The question is at which biaxial strain in the (0001) plane the mean nearest-neighbour distance of BN (P6_3/mmc) reaches 1.42 Å, within 0.01 Å. I answered it with rVV10 calculations in the unnamed plane-wave code. Any run would have to use one of -2.4, -1.2, 0, +1.2 and +2.4 %.

The first run, at -1.2 %, gives 1.44 Å. Right now the value is too high. Since stretching a crystal usually moves its atoms apart, I moved to -2.4 %. The value there is 1.42 Å. That result meets the target within the tolerance. No further runs are needed.